At which strain along [100] under uniaxial stress does La2LuYO6 (Pm) have a minimum direct gap of 4.180 eV? A deviation of up to 0.006 eV is accepted. The search uses PBE calculations run in VASP. Calculations can be performed at -3, -1.5, 0, +1.5 and +3 % and at no other setting.

Run 1: +1.5 %. Result: 4.161 eV. The value falls short of the target. One result does not fix the direction. A second run at 0 % yields 4.151 eV. Drawing a straight line through the last two runs puts the target at about +4.4 %. The run is made at +3 %, as close as possible. It gives 4.181 eV. The tolerance is met. The search concludes with three runs in total.